**Search for the biaxial strain in the (0001) plane at which Mg2HgTe2Se (P3m1) reaches a target maximum zone-centre phonon frequency without LO shift**

The target is a maximum zone-centre phonon frequency without LO shift of 282.82 cm⁻¹ for Mg2HgTe2Se (P3m1), with an accepted deviation of 0.70 cm⁻¹. The required biaxial strain in the (0001) plane is found from a series of PBEsol calculations in VASP. Runs are possible at the following settings only: -1.2, 0, +1.2 and +2.4 %.

A first calculation at 0 % yields 287.18 cm⁻¹. The result is too high, and one run does not show which way the setting should be changed. A second run is therefore made at -1.2 %, giving 292.26 cm⁻¹. The last two runs are joined by a straight line, which meets the target at roughly +1.0 %. A run at +1.2 %, the nearest available setting, yields 282.81 cm⁻¹. The target is thereby met within the tolerance, so no further runs are made.